Which of 13 crystals that contain oxygen has a band gap of 5.311 eV, within 0.200 eV? To answer this, we run r2SCAN+D3(BJ) calculations in VASP 6.6.1, one candidate at a time. Before these calculations, we relax the crystal structures with PBE+D3(BJ). Each candidate comes with a known mean atomic mass, listed in the table below.

| candidate | structure | mean atomic mass (u) |
|---|---|---|
| Ca3Ga2Cl2O5 | I4/mmm | 34 |
| Sb2CO5 | Imm2 | 42 |
| ZnSnO2 | Pmm2 | 54 |
| AlGa3C2O2 | Pm | 37 |
| MgZnH4O4 | P2/m | 16 |
| MgH2O2 | P-3m1 | 12 |
| Mg3ZnO4 | P4mm | 25 |
| CdSnO2 | Pmm2 | 66 |
| GaCuO2 | Pna2_1 | 41 |
| Sn2CO2 | I-4m2 | 56 |
| Cd3Cu2Sn3O8 | P4mm | 59 |
| AlHO2 | Pnnm | 15 |
| In2CdSnO6 | P-6m2 | 56 |

Among crystals that contain oxygen, a higher mean atomic mass mostly goes with a smaller band gap, according to earlier results. This guides which candidate I pick next. Our first calculation treats AlGa3C2O2 and gives a band gap of 0.000 eV. With the result below the target, we turn to a lower mean atomic mass. The candidate MgH2O2 has a mean atomic mass of 12 u and gives 5.230 eV. That is close enough to 5.311 eV, and the search ends with this crystal.